Finding the strain along [0001] under uniaxial stress that gives Al2Ni (CdI2 type) a wanted volume per atom

The aim is to find the strain along [0001] under uniaxial stress at which Al2Ni (CdI2 type) has a volume per atom of 13.422 Å³, to within 0.010 Å³. Runs are made with PBEsol in VASP. Possible runs are restricted to the settings -2.4, -1.6, -0.8 and 0 %.

Run 1 is at -2.4 %. It gives 13.335 Å³.

Current value: too low. Because stretching a crystal usually gives it more volume, the search moves toward -1.6 %. Result: 13.388 Å³.

A linear estimate through the two latest runs points to about -1.09 %. Taking the nearest setting, -0.8 %, we obtain 13.442 Å³.

Since -1.6 % and -0.8 % are adjacent settings and the target 13.422 Å³ lies between their results, the search cannot go further. Neither result is within the tolerance. The closer is -0.8 %, giving 13.442 Å³. A linear estimate between the two places the target at roughly -1.10 %.

The table below lists all runs described above, in the order in which they were made.

| strain (%) | volume per atom (Å³) |
|---|---|
| -2.4 | 13.335 |
| -1.6 | 13.388 |
| -0.8 | 13.442 |